**Which strain along [0001] under uniaxial stress gives Zn4Te3Se (R3m) the wanted transverse strain?**

The question here is at which strain along [0001] under uniaxial stress the transverse strain of Zn4Te3Se (R3m) reaches 0.193 %, within 0.030 %. Calculations with PET-MAD-S 1.6 in UPET 0.3.1 answer it. One thing to be aware of is that the setting cannot be varied freely. Runs are possible at -1.5, -0.75, +0.75 and +1.5 % and at no other values.

At +0.75 %, the starting point, the result is -0.168 %.

The current result is too low, and a crystal that is stretched in one direction usually shrinks across it. Putting those two together, the next setting to try was -0.75 %. It gave 0.181 %. This is close enough to the target of 0.193 %, and the search ends after two runs.